At which strain along [111] under uniaxial stress does the density of states near the Fermi level of V3Ge (Pm-3n) come to 1.469 states/eV per atom, within 0.005 states/eV per atom? TPSS calculations in VASP 6.6.1 were used to find out. The crystal structures had been relaxed with r2SCAN beforehand. Runs were possible only at 0, +1, +2 and +3 %.

A first calculation at +3 % returned 1.425 states/eV per atom. The search started from an end setting, where the value was found to be too low. This left settings on one side only. +1 % followed and yielded 1.508 states/eV per atom. A straight line through the last two runs reached the target at about +1.9 %. The nearest available setting was +2 %, which gave 1.472 states/eV per atom. This satisfied the target value, 1.469 states/eV per atom, within the tolerance. The search was stopped after three runs.